**Searching crystals of space group P2_1 that contain sulfur for a given formation energy**

This part of the data set asks which of 11 crystals of space group P2_1 that contain sulfur has a formation energy of −1.31 eV/atom, within 0.05 eV/atom. The formation energy is calculated for one candidate at a time with PET-OMat-S in UPET.

The table below lists the mean nearest-neighbour distance of each candidate, taken from earlier calculations.

| candidate | mean nearest-neighbour distance (Å) |
|---|---|
| Fe2SbAsS2 | 2.28 |
| Co2GeSeS2 | 2.27 |
| Ru2Sb2TeS | 2.50 |
| Ni2AsPS2 | 2.26 |
| Na5YSe2S2 | 2.76 |
| Na5AlSe2S2 | 2.56 |
| Na5InSe2S2 | 2.69 |
| Co2SbAsS2 | 2.34 |
| Pd2TeS3 | 2.44 |
| Ni2TeCS2 | 2.02 |
| Ba2SnPbS4 | 2.80 |

Within crystals of space group P2_1 that contain sulfur, previous results show an opposite trend between the two properties: as the mean nearest-neighbour distance increases, the formation energy mostly decreases. The next candidate is chosen with this in mind. The search starts with Na5InSe2S2, whose formation energy turns out to be −1.02 eV/atom. To bring the result down, the search picks a crystal with a larger mean nearest-neighbour distance: Ba2SnPbS4 (2.80 Å). It gives −1.31 eV/atom. It matches the target of −1.31 eV/atom, so the search ends here.